Searching crystals that contain magnesium for a wanted minimum direct gap

Using PBEsol in Quantum ESPRESSO, we calculate the minimum direct gap of 9 crystals that contain magnesium one by one until we find a minimum direct gap of 1.336 eV within 0.100 eV.

As a guide we use the mean atomic mass, known for all candidates and listed below.

| candidate | structure | mean atomic mass (u) |
|---|---|---|
| Mg2CdHgTe4 | Cm | 109 |
| MgZnSi2N4 | P2_1 | 25 |
| MgBe2As2 | P-3m1 | 38 |
| Y2MgGeO6 | P4/mmm | 37 |
| MgZn3TeS3 | P3m1 | 56 |
| CsMgCl3 | P6_3/mmc | 53 |
| Mg4ZrTiO8 | C2/m | 26 |
| BaMgSn2O6 | P4/mmm | 50 |
| Mg5Zn3Se7S | R3m | 56 |

Among crystals that contain magnesium, a higher mean atomic mass has so far mostly gone with a smaller minimum direct gap. This guides the choice of the next candidate.

The first candidate is MgZn3TeS3, and its minimum direct gap comes out as 0.301 eV.

As the value falls short of the target, the next candidate is chosen with a lower mean atomic mass. This is MgBe2As2 (38 u), which yields 2.420 eV.

Fitting a straight line to the last two results points to a mean atomic mass of about 47 u. The nearest candidate left is BaMgSn2O6 with 50 u, and we find 1.318 eV.

The search ends here, since this is the crystal we wanted.